### A target electron affinity among single layers

Which of 10 single layers has an electron affinity of 3.6 eV, within 0.1 eV? We calculate the electron affinity for one candidate at a time, with PBE+D3(BJ) in VASP.

Here is the band gap of each candidate, as known from earlier calculations.

```
candidate   band gap (eV)
BiI3                2.563
MgCdBr2Cl2          3.628
Hf3TeSe5            0.323
Sb2SeSI2            1.696
InCuP2Se6           0.618
NiPtO4              0.543
ZrHf4S10            1.145
CaH2O2              3.684
NbMoS4              0.000
NiO2                1.285
```

For single layers, earlier results link the two properties: when the band gap is larger, the electron affinity is mostly smaller. We choose candidates with this in mind.

We start with Sb2SeSI2. The result is 4.3 eV.

This is too high. So we pick a crystal with a larger band gap: BiI3, with 2.563 eV. It gives 3.9 eV.

The last two results give a linear estimate: a band gap of about 3.213 eV. We take MgCdBr2Cl2, at 3.628 eV, as the nearest remaining candidate. It gives 3.6 eV.

This is within the tolerance of the target, and the search stops after three runs.